At what biaxial strain in the (001) plane does the mean nearest-neighbour distance of KSrHfBiO6 (F-43m) reach 2.246 Å, to within 0.001 Å? We answer this with calculations using PBEsol in GPAW. Only the settings 0, +0.75, +1.5 and +2.25 % are open to calculation, and no values in between can be tried.

At 0 %, the starting point, the result is 2.232 Å. So far the value is too low. Physics gives a clear hint here: stretching a crystal usually moves its atoms apart. Following that hint, we move to +0.75 % and obtain 2.236 Å. The last two points, joined by a straight line, reach the target at about +2.62 %. At +2.25 %, the nearest setting, the result is 2.246 Å. The search is finished, since this value is close enough to 2.246 Å. It took three runs.